Which of 10 crystals of three elements reaches an elastic constant C13 of 78.3 GPa, within 3.0 GPa? We answer this with PET-OMAD-S in UPET 0.3.1, calculating one candidate at a time. Earlier calculations supply these values of the volume per atom for the candidates:

| candidate | volume per atom (Å³) |
|---|---|
| Ti5AlSb2 (I4/mcm) | 17.347 |
| Hg5SeS4 (I-4m2) | 25.994 |
| VMoC2 (P-3m1) | 9.605 |
| ZnNiCu2 (P4/mmm) | 11.402 |
| ZnAl4Cu (I422) | 15.222 |
| InBSb2 (R3m) | 25.147 |
| SiSn3C6 (R3m) | 13.060 |
| Sn2TeS (R-3m) | 27.137 |
| MgSiO3 (R-3) | 8.849 |
| NaSbO3 (R-3) | 13.249 |

For crystals of three elements, earlier results link a larger volume per atom to a lower elastic constant C13 in most cases, and the choice of the next candidate follows this trend. The first candidate is ZnAl4Cu, with an elastic constant C13 of 65.4 GPa. Too low, so we choose NaSbO3, whose volume per atom is smaller at 13.249 Å³. Its result is 25.5 GPa. Against the rule of thumb, NaSbO3 lands further from the target. The volume per atom alone does not decide the outcome. Since the value is too low, we move to a smaller volume per atom and calculate MgSiO3 (8.849 Å³), which yields 76.8 GPa. The answer is MgSiO3, which gives 76.8 GPa and so meets the target.